# Isotopically pure lattice thermal conductivity at 300 K among crystals of four elements

This entry seeks, among 12 crystals of four elements, one with an isotopically pure lattice thermal conductivity at 300 K of 4.30 W/(m K), within 0.90 W/(m K). The isotopically pure lattice thermal conductivity at 300 K is calculated for one candidate at a time with r2SCAN in the unnamed plane-wave code. Below, the candidates appear with their mean atomic mass, which is known in advance.

```
candidate    structure  mean atomic mass (u)
ZnGaCuSe3           Cm                    73
BaTi2PbO6         Pmm2                    54
AlInBAs3            Cm                    63
CuGeAsTe           R3m                    85
ZnCu2GeTe4       I-42m                    97
MgCd4Te3Se2        R3m                   101
Al3BAsP3          Pmm2                    32
Al2GaIn2N5         R3m                    42
Zn5Te2Se2S         R3m                    77
AlGaIn2As4         R3m                    78
MgZn3Te2Se2       P3m1                    79
Zr2SiGeO8          I-4                    34
```

For crystals of four elements, earlier results show that the isotopically pure lattice thermal conductivity at 300 K is mostly lower where the mean atomic mass is higher. This rule guides which candidate comes next.

1. MgZn3Te2Se2 comes first. Its isotopically pure lattice thermal conductivity at 300 K is 8.14 W/(m K).
2. Since the result exceeds the target, CuGeAsTe follows, its mean atomic mass being higher at 85 u. The result is 12.60 W/(m K).
3. The result for CuGeAsTe moved away from the target, against the rule of thumb, so the mean atomic mass is not all that counts. With the result too high, ZnCu2GeTe4 is chosen for its higher mean atomic mass of 97 u. It returns 10.44 W/(m K).
4. Too high a value calls for a higher mean atomic mass. The candidate MgCd4Te3Se2, with 101 u, is calculated next and gives 3.95 W/(m K).

That value meets the target of 4.30 W/(m K), so this crystal is the one looked for.